### The density of Ni2Ge (Pnma) as a function of biaxial strain in the (001) plane, with a search for a target value

For Ni2Ge (Pnma), I want the biaxial strain in the (001) plane that puts the density at 8.91 g/cm³, within 0.01 g/cm³. The runs use PBE in Quantum ESPRESSO 7.5. Runs were possible only at -2.25, -1.5, -0.75 and 0 %, so the answer is limited to these settings.

The first run, at 0 %, gives 8.78 g/cm³.

The last result was too low. Since stretching a crystal usually lowers its density, the target lies toward -1.5 %, and that run gave 8.91 g/cm³.

That is close enough to the target of 8.91 g/cm³, and the search ends here.